Among 14 crystals of four elements, which has an elastic constant C11 of 328.3 GPa, within 10.0 GPa? To find out, we calculated the elastic constant C11 of one candidate at a time with PET-OMAD-S in UPET. The table below gives the volume per atom for each candidate, as obtained in earlier calculations.

| candidate | structure | volume per atom (Å³) |
|---|---|---|
| HfTiMoN3 | P3m1 | 10.245 |
| Al3CoNiRu | P4mm | 12.105 |
| In8As4P3N | R3m | 25.352 |
| Cd2HgSeS2 | P3m1 | 26.021 |
| CuAuSnBi | P3m1 | 21.657 |
| Al2Ga4As3P3 | P3m1 | 21.462 |
| Li4BN2Cl | P4/mmm | 16.774 |
| Zr3Hf2NbN6 | P3m1 | 11.367 |
| Hf2TiNb3N6 | P3m1 | 10.598 |
| GaInBP3 | P3m1 | 18.683 |
| TiAlWC | P-6m2 | 13.170 |
| Al4In3Sb4As3 | R3m | 28.644 |
| Zr2Ta2CN | P3m1 | 14.669 |
| Ca2CdSnS4 | P4/mmm | 21.995 |

Among crystals of four elements, a larger volume per atom mostly goes with a lower elastic constant C11, according to earlier results. This guides which candidate to try next.

We started with Al2Ga4As3P3, which gives 129.2 GPa. Too low a value calls for a smaller volume per atom. The next candidate is Al3CoNiRu, at 12.105 Å³, and it gives 254.9 GPa. The value lies below the target. A crystal with a smaller volume per atom is therefore next: HfTiMoN3, whose volume per atom is 10.245 Å³. It gives 329.6 GPa. That matches the target of 328.3 GPa, so this is the crystal sought, found after three runs.